## Search over biaxial strain in the (001) plane for a given volume per atom of MnHgS2 (Cm)

This part of the data set records a search for the biaxial strain in the (001) plane that brings the volume per atom of MnHgS2 (Cm) to 24.26 Å³, to within 0.03 Å³, using calculations with MACE-MPA-0 in MACE. Runs can be carried out at -2.4, -1.6, -0.8 and 0 % and at no other settings.

Starting at 0 %, the value obtained is 24.71 Å³.

The value so far was too high, and since stretching a crystal usually gives it more volume, the search moved to −0.8 %, which gave 24.48 Å³.

Drawing a straight line through the two most recent results puts the target at about −1.57 %. The closest setting that can be used is −1.6 %, which gives 24.25 Å³.

The result falls within the tolerance around the target 24.26 Å³, which ended the search after three runs.

The following table records each of the runs described above, kept in the order in which they were made.

| strain (%) | volume per atom (Å³) |
|---|---|
| 0 | 24.71 |
| −0.8 | 24.48 |
| −1.6 | 24.25 |